Finding the biaxial strain in the (010) plane that sets the volume per atom of Zn3CdTe2S2 (Cmm2)

The goal is a volume per atom of 24.73 Å³ for Zn3CdTe2S2 (Cmm2), within 0.06 Å³. We vary the biaxial strain in the (010) plane and calculate with PET-MAD-S 1.6 in UPET. Calculations are available only at -2, -1, 0, +1 and +2 %.

At 0 %, the result is 25.29 Å³. The value so far is too high. Since stretching a crystal usually gives it more volume, the next run uses -2 %. It gives 24.71 Å³. It matches the target of 24.73 Å³ within the tolerance. No further runs are needed. An interpolation between the runs places exactly 24.73 Å³ at about -1.93 %.